Of 17 crystals that contain lead, one is sought whose Young's modulus is 152.10 GPa, within 7.00 GPa. Runs use MACE-MPA-0 in MACE, one candidate after another. The table lists the formation energy for each candidate, taken from earlier calculations.

| candidate | structure | formation energy (eV/atom) |
|---|---|---|
| LaTiAlPbO6 | P4_2/mmc | -2.914 |
| ZrSiPb2O6 | Amm2 | -2.386 |
| Sr2HfPbO6 | P4/m | -2.685 |
| GeSnPb5C5 | Cm | 1.176 |
| Mg3PbTe2Se2 | Cm | -0.864 |
| Li8SnPbO8 | Amm2 | -1.850 |
| Pb2SO | R-3m | -0.736 |
| Ni2AuPb | Heusler | 0.144 |
| Si5Ge2PbC4 | R3 | 0.318 |
| SiPb3 | R3m | 0.387 |
| Pb6Te5Se | P-3m1 | -0.452 |
| Zr4ZnPbC2 | P-6m2 | -0.639 |
| SrPbO2 | P-3m1 | -1.916 |
| Ge7Pb | Pmm2 | 0.101 |
| Ba2Zr3PbO9 | P4/mmm | -3.100 |
| ZrTiPb2O6 | Amm2 | -2.516 |
| ZrTaPb2O6 | P4/mmm | -2.388 |

In earlier results for crystals that contain lead, the Young's modulus was mostly lower where the formation energy was higher. This rule, limited to crystals that contain lead, informs the selection.

First candidate: LaTiAlPbO6. It gives 256.30 GPa.

Too high. The next candidate should have a higher formation energy, so Mg3PbTe2Se2 (-0.864 eV/atom) is tried. It gives 29.00 GPa.

A straight line through the last two results puts the target at a formation energy of about -1.974 eV/atom. Of those left, SrPbO2 comes nearest (-1.916 eV/atom) and gives 67.45 GPa.

That is too low, so next comes a crystal with a lower formation energy: Sr2HfPbO6, at -2.685 eV/atom. It gives 190.36 GPa.

On a linear estimate the target needs a formation energy of about -2.446 eV/atom. Among the remaining candidates, ZrTaPb2O6 is closest at -2.388 eV/atom. Its result is 151.48 GPa.

This is the crystal in question, and the search ends.